At which biaxial strain in the (001) plane does the strain normal to the plane of Al2Ga3As5 (I-4m2) equal -1.7 %, within 0.2 %? Calculations with r2SCAN in VASP settle it. Only -2, -1, +1 and +2 % can be used. Other settings are not available for runs.

The search starts at +1 %. The result is -0.9 %. So far the result is too high. Since a crystal that is stretched in a plane usually gets thinner across it, the search moves to +2 %. That run gives -1.8 %. This is within the tolerance. The search ends. By interpolation, the setting for exactly -1.7 % is about +1.89 %.